This search goes through 11 crystals that contain zinc to find one with a band gap of 1.147 eV, within 0.050 eV. The band gap is calculated with r2SCAN in VASP, one candidate at a time.

Earlier calculations give the mean nearest-neighbour distance of each candidate, listed in the table below.

```
candidate      structure  mean nearest-neighbour distance (Å)
CaZn3O4               Cm                               1.9987
Zn3CdHgS5            R3m                               2.3859
ZnCd2Se3           I-4m2                               2.5638
Zn2AlPd            F-43m                               2.6422
Na2ZnSnSe3S           Cm                               2.5556
CsZn2        cubic Laves                               3.3486
ZnBiS               Pnma                               2.4802
TiZnNi2          Heusler                               2.5185
CaZnO2             P-6m2                               2.1751
ZnHg4Te5             R3m                               2.7871
Zn2Sn2Sb3P            C2                               2.5252
```

What do earlier results for crystals that contain zinc tell us? Mostly, a larger mean nearest-neighbour distance goes together with a smaller band gap, and we will let this guide the choice. As a first try, ZnBiS gives 0.000 eV. That falls short, so the next candidate is CaZn3O4, with a smaller mean nearest-neighbour distance of 1.9987 Å. Its result is 1.788 eV. Next, we draw a straight line through the last two results. It meets the target near a mean nearest-neighbour distance of 2.1713 Å, so we take CaZnO2, the closest remaining candidate at 2.1751 Å, and get 1.254 eV. That is too high, so next is a crystal with a larger mean nearest-neighbour distance: Zn3CdHgS5, at 2.3859 Å. It gives 1.167 eV. Here we have found the crystal we wanted, after four runs.